Target: a density of 3.887 g/cm³, within 0.090 g/cm³. Candidates: 13 crystals of four elements. Method: PET-MAD-S 1.6+D3(BJ) in UPET, one candidate per run.

The table lists the mean atomic mass of each candidate, which is already known.

| candidate | structure | mean atomic mass (u) |
|---|---|---|
| K2NaAsCl6 | Fm-3m | 38.9 |
| MgZn2CdTe4 | Pm | 97.2 |
| BaZnPF | P4/nmm | 63.2 |
| In8Te3Se3S2 | Pm | 100.1 |
| CsRb2ScF6 | I4/m | 46.3 |
| Sb4Te3Se2S | Cm | 106.0 |
| Zn2Be2SeS3 | P3m1 | 40.5 |
| GaInAg2S4 | I-42m | 66.1 |
| CdCu2GeTe4 | Fmm2 | 102.8 |
| Ga4TeSe2S | P3m1 | 74.6 |
| AlGaInAs3 | P3m1 | 72.7 |
| WMo3Se5S3 | P3m1 | 80.2 |
| TiSnSe3S | P3m1 | 72.6 |

In earlier results for crystals of four elements, a higher density mostly comes with a higher mean atomic mass. Candidates are chosen with this in mind.

1. For MgZn2CdTe4, the first candidate, the density is 5.258 g/cm³.
2. Too high, so a crystal with a lower mean atomic mass is tried: GaInAg2S4, at 66.1 u, which gives 4.863 g/cm³.
3. This is too high, so a crystal with a lower mean atomic mass is next: CsRb2ScF6, with 46.3 u. It gives 3.840 g/cm³.

This is the crystal sought. In total, three runs were made.